For Zn8Se3S5 (P3m1), we look for the strain along [1-100] under uniaxial stress that brings the density to 4.439 g/cm³, to within 0.004 g/cm³, using PET-OMat-S calculations in UPET. For this, the options are -2, -1, 0, +1 and +2 %, with nothing outside that list.

We start at 0 %, which gives 4.451 g/cm³. So far the result is too high, and stretching a crystal usually lowers its density. That points to +1 %, and the run there gives 4.430 g/cm³. Between 0 % and +1 %, two adjacent settings, the result passes 4.439 g/cm³, yet neither one lands within tolerance. The nearest is +1 %, giving 4.430 g/cm³. A linear estimate places the crossing near +0.6 %.